We looked for a crystal among 13 crystals of three elements whose minimum direct gap is 3.83 eV, within 0.10 eV, calculating one candidate at a time using PBEsol in the unnamed code.

The mean atomic mass of every candidate is already known and is listed below.

| candidate | mean atomic mass (u) |
|---|---|
| Cd3Se2S (P3m1) | 88 |
| SiGe5N8 (I-4) | 36 |
| Mg4As2Te (P-6m2) | 54 |
| MgZnSe2 (P-4m2) | 62 |
| KInS2 (I4/mcm) | 55 |
| AlGa3Sb4 (R3m) | 90 |
| AlIn2P3 (P3m1) | 58 |
| HfNiSi (half-Heusler) | 88 |
| Na2PS3 (C2/m) | 29 |
| CsAg3S2 (C2/m) | 87 |
| MgSiAs2 (I-42d) | 51 |
| Si3GeO8 (Pmmm) | 24 |
| MgTa2O6 (C2/m) | 54 |

Among crystals of three elements, a higher mean atomic mass has mostly gone with a smaller minimum direct gap in earlier results, and the search uses this.

The search begins with AlIn2P3, which gives 1.17 eV.

Since the value is too low, the next candidate should have a lower mean atomic mass. That is Si3GeO8, at 24 u, and it yields 3.90 eV.

That settles it. This crystal is the one looked for, after two runs in total.